### Screening crystals of three elements by band gap

The question: which of 9 crystals of three elements has a band gap of 1.48 eV, within 0.20 eV? The band gap is calculated with HSE06@PBE in GPAW, one candidate at a time. The geometries come from an earlier relaxation with r2SCAN+D3(BJ). The mean atomic mass is available for all candidates:

| candidate | structure | mean atomic mass (u) |
|---|---|---|
| Be2IBr3 | Cm | 64.1 |
| MgZnCl4 | P-4m2 | 38.6 |
| CaPbF4 | P4/nmm | 53.9 |
| NbI2O | C2 | 90.7 |
| W4Se3S5 | Pm | 94.4 |
| Mo2SeS3 | P3m1 | 61.2 |
| GaIn5Se6 | Cm | 93.1 |
| PHF2 | P2_12_12_1 | 17.5 |
| In6Se5S | Cm | 93.0 |

The trend holds within crystals of three elements. Earlier results link a higher mean atomic mass to a smaller band gap in most cases. So the mean atomic mass guides the choice.

The first candidate is Be2IBr3. Its band gap comes out as 5.94 eV. The result is too high. W4Se3S5 has a higher mean atomic mass, namely 94.4 u. It comes out at 1.40 eV. This is the crystal we were looking for. Its result matches the target, 1.48 eV.